### Search among crystals that contain silicon for a target effective electron mass

We have been working through 12 crystals that contain silicon to find one with an effective electron mass of 1.20 mₑ, within 0.05 mₑ, by calculating the effective electron mass of each candidate in turn with rev-vdW-DF2 in Quantum ESPRESSO.

The band gap of each candidate is known from earlier calculations and is listed in the table below.

| candidate | band gap (eV) |
|---|---|
| Si3SnO6 (R3) | 1.629 |
| ScSiTe3 (P-31m) | 0.476 |
| Si2Sb2Te3S3 (P1) | 0.647 |
| SiS2 (CdI2 type) | 1.318 |
| SiSnP2 (R3m) | 0.492 |
| MoSiN2Cl4 (Amm2) | 1.751 |
| MoSiH4N2 (Amm2) | 1.410 |
| SiSnTe2F2 (Pmn2_1) | 0.497 |
| MgSiF6 (P4/mmm) | 1.324 |
| SiS2 (P2_1/c) | 2.847 |
| AlSiPS (P3m1) | 0.882 |
| SiPbS2F2 (Pmn2_1) | 1.583 |

Within crystals that contain silicon, earlier results show the band gap and the effective electron mass rising together for the most part, with a larger band gap mostly meaning a larger effective electron mass, and this informed the order of the search. Our starting point was Si2Sb2Te3S3, for which the calculation gave 0.19 mₑ. As that fell short of the target, MoSiN2Cl4 followed, a crystal with a larger band gap (1.751 eV), and it gave 1.22 mₑ. With this result the sought crystal had been found, and no further candidates were examined.